### Al3InN4 (P3m1): locating the biaxial strain in the (0001) plane that yields a chosen minimum direct gap

The aim is to find the biaxial strain in the (0001) plane that brings the minimum direct gap of Al3InN4 (P3m1) to 1.27 eV, within a tolerance of 0.01 eV. The calculations are carried out with PBE in CP2K. Only the settings -1.5, -1, -0.5 and 0 % were available for the calculations.

The first run, at −0.5 %, gave 1.31 eV. As the value is too high and the direction is not yet known, a second point was calculated at −1 %. The result was 1.27 eV. The target is thus met within the tolerance, and the search concludes.